A search among crystals of space group P-4m2 that contain arsenic for a target elastic constant C33

This section searches 10 crystals of space group P-4m2 that contain arsenic for one whose elastic constant C33 equals 184 GPa, allowing a deviation of 6 GPa. Each candidate is calculated separately in Quantum ESPRESSO with PBEsol.

The following table lists the volume per atom of the candidates, taken from earlier calculations.

| candidate | volume per atom (Å³) |
|---|---|
| Al4AsP3 | 21.021 |
| Ga2AsP | 21.333 |
| Al4Sb3As | 27.495 |
| Al3GaSb2As2 | 25.717 |
| B2BiAs | 16.679 |
| B2AsP | 12.561 |
| GaBAs2 | 17.779 |
| B2SbAs | 15.674 |
| In2AsP | 26.792 |
| AlInAs2 | 25.333 |

For crystals of space group P-4m2 that contain arsenic, previous results suggest that the volume per atom and the elastic constant C33 tend to move in opposite directions: those with a larger volume per atom mostly have a lower elastic constant C33. This serves as a guide in the present search. The search begins with B2SbAs, for which the calculation gives 231 GPa. To lower the result, a candidate with a larger volume per atom is selected, namely GaBAs2 (17.779 Å³). It yields 181 GPa. The deviation from the target lies within the tolerance. This crystal is accordingly the one sought, found after two runs.